**Worked example: searching crystals of space group P6_3mc for a given band gap**

Using VASP and HSE06, the band gap of 13 crystals of space group P6_3mc is calculated candidate by candidate until one reaches 2.2 eV within 0.1 eV. These values were computed on structures relaxed beforehand with PBE. For every candidate, the mean atomic mass is known in advance:

```
candidate,mean atomic mass (u)
ScGa2N3,37.7
Al2GaN3,27.6
MgZn2O3,33.8
MgZnSe2,61.9
CdPbSeS,107.7
LiCoO2,24.5
CdS,72.2
Si2GeC3,27.5
TaGaC2,68.7
AlSbO4,35.5
MgS,28.2
Mg2SiO4,20.1
PbS,119.6
```

Since earlier results for crystals of space group P6_3mc show that a higher mean atomic mass mostly comes with a smaller band gap, the mean atomic mass serves as a guide.

1. We begin with PbS and obtain 0.9 eV.
2. Too low, then. Next is CdS, whose mean atomic mass of 72.2 u is lower, and it yields 2.1 eV.

With this crystal the search ends after two runs.